Finding the pressure that gives AlBAs2 (R3m) a target density

For AlBAs2 (R3m), we look for the pressure at which the density comes to 4.28 g/cm³ within 0.04 g/cm³. All runs use PBEsol and are done in VASP 6.6.1. Runs can be done at 0, 5, 10, 15 and 20 GPa, but not at any setting in between or beyond.

The search begins at 10 GPa, with a result of 4.71 g/cm³. The current result is too high. Given that pressure raises the density, the setting 5 GPa is the sensible next step, and it yields 4.51 g/cm³.

A linear estimate from the last two runs points to about -0.7 GPa. We use 0 GPa, the nearest setting we can run, and obtain 4.29 g/cm³. This result is close enough, so no further runs are needed.